The aim is the biaxial strain in the (11-20) plane giving NbN (WC type) a mean nearest-neighbour distance of 2.2241 Å, within 0.0030 Å, found by PBEsol calculations in VASP 6.6.1. Values exist only at -2, -1, 0, +1 and +2 %, with no intermediate settings.

Initially, at 0 %, the value is 2.2152 Å. The value so far is too low. Since stretching a crystal usually moves its atoms apart, the next run uses +1 %, which gives 2.2235 Å. This is within the tolerance of the target, and the search ends.